Search over share of As replaced by P for GaAlAs2 (Cm). Target density: 3.2 g/cm³ ± 0.1 g/cm³. Method PET-MAD-S 1.6, program UPET 0.3.1. The grid of settings is fixed at 0, 33.3, 66.7, 83.3 and 100 %, so every run has to use one of these.

The first calculation, at 0 %, returns 4.5 g/cm³. Too high on the first run, which already used an extreme setting. The search can only continue on the opposite side. 33.3 % gives 4.1 g/cm³. Moving further in the same direction, to 66.7 %: 3.7 g/cm³. Continuing past the last setting, 83.3 % gives 3.5 g/cm³. Right direction, not far enough. Next run at 100 %: 3.2 g/cm³. This result is close enough to 3.2 g/cm³, and the search ends.